One at a time, 13 crystals of space group F-43m are calculated with HSE06 in the unnamed plane-wave code until one reaches a maximum atomic spin moment of 1.80 μB, within 0.09 μB. The table lists the mean nearest-neighbour distance for each candidate, taken from earlier calculations.

| candidate | mean nearest-neighbour distance (Å) |
|---|---|
| MnCoAuGe | 2.7190 |
| BaCaAlRuO6 | 2.0848 |
| Fe2CoGe | 2.5056 |
| FeCoRuGe | 2.5407 |
| Fe2IrSn | 2.6775 |
| Fe2PtSi | 2.5575 |
| Fe2PtPb | 2.7584 |
| Fe2PtSn | 2.7046 |
| MnCoRhGe | 2.5743 |
| GaFe2Pt | 2.6004 |
| Fe2RuSn | 2.6615 |
| BaCaGaRuO6 | 2.1056 |
| Fe2NiSn | 2.6103 |

In earlier results for crystals of space group F-43m, those with a larger mean nearest-neighbour distance mostly have a larger maximum atomic spin moment. The choice of candidate follows this trend. The first candidate is Fe2RuSn, with a maximum atomic spin moment of 3.22 μB. Since the result lies above the target, BaCaGaRuO6 comes next, with a smaller mean nearest-neighbour distance of 2.1056 Å. Its value is 1.79 μB. This crystal fits the target, and no further candidates are needed.